Among 12 films with (110) faces, which one has an ionisation energy of 6.3 eV, within 0.1 eV? To answer this, we calculate the ionisation energy with LDA in CP2K, one candidate after another. Each structure had first been relaxed with a different method, PBEsol. Each candidate's band gap is available from earlier calculations. These values appear in the table that follows.

```
candidate,crystal structure,film,band gap (eV)
MgZn2O3(110),–,"9 Å, Mg at the surface",0.680
GaP(110),zinc blende,21.1 Å,0.936
BPC2(110),–,"11 Å, B at the surface",0.400
NaTlGeF6(110),F-43m,8.8 Å,5.106
Si2N2O(110),–,"9 Å, N at the surface",3.839
InCuTe2(110),I-42d,4.4 Å,0.921
InAs(110),zinc blende,8.6 Å,0.799
GaN(110),zinc blende,11.1 Å,1.518
Cs2InAgF6(110),Fm-3m,9.6 Å,1.907
Al2O3(110),C2/m,8.5 Å,3.295
LaSO(110),Cmce,10.7 Å,1.647
Sc3AlInN5(110),I4mm,8.9 Å,0.808
```

The choice is guided by a trend. For films with (110) faces, those with a larger band gap mostly show a higher ionisation energy.

1. A first calculation, for Sc3AlInN5(110), gives an ionisation energy of 4.2 eV.
2. Too low. We move to a larger band gap and select Al2O3(110), with 3.295 eV. There the value is 6.7 eV.
3. Too high. We move to a smaller band gap and select Cs2InAgF6(110), with 1.907 eV. There the value is 6.3 eV.

This crystal meets the requirement, and the search ends.